# Screening crystals that contain nitrogen to match a target density

In this example we had 12 crystals that contain nitrogen and wanted to find one with a density of 6.44 g/cm³, within 0.30 g/cm³. We calculated the density with PBEsol in VASP, one candidate at a time. The table below lists the mean atomic mass of each candidate, which was already known before the search.

| candidate | mean atomic mass (u) |
|---|---|
| GaBPN (Pmn2_1) | 31.4 |
| Sc4InN5 (I4/mmm) | 36.5 |
| ZrTa2Nb2N5 (R-3m) | 70.9 |
| In3AsPN (Imm2) | 77.4 |
| Ni3N4 (Fd-3m) | 33.2 |
| YAl4Ga3N8 (Cm) | 32.4 |
| Sc2Ga3InN6 (R3) | 41.5 |
| RuWN2 (Cc) | 78.2 |
| Y3Te3N (P-62m) | 94.8 |
| Al2In4AsPN4 (Cm) | 56.3 |
| Y2Sc2AlInN6 (Cm) | 41.1 |
| V3N (P-6m2) | 41.7 |

From earlier results we knew that, for crystals that contain nitrogen, the density mostly rose with the mean atomic mass. So when we needed a higher density, we looked at candidates with a higher mean atomic mass. Our first calculation was for GaBPN, which gave 4.49 g/cm³. The result was below the target. We therefore picked V3N, with a higher mean atomic mass of 41.7 u, and got 6.24 g/cm³. The value lay within the tolerance, so this crystal was the one, and the search was complete after two runs.